**Finding the biaxial strain in the (10-10) plane that gives CdZnS2 (R3m) the minimum optical phonon frequency I want**

The question is at which biaxial strain in the (10-10) plane the minimum optical phonon frequency of CdZnS2 (R3m) reaches 104.0 cm⁻¹, within 0.4 cm⁻¹, and Stillinger-Weber calculations in LAMMPS are used to find it. The calculations can only be done at -1.5, -1, -0.5 and 0 %, not at values in between.

Starting at 0 %, the calculation yields 98.4 cm⁻¹. The first run used the setting at the very end of the range, and its result was too low, so the search continued with the settings on the only side left, beginning with −1 %. It gave 104.0 cm⁻¹. The result is within the tolerance, which ends the search after two runs.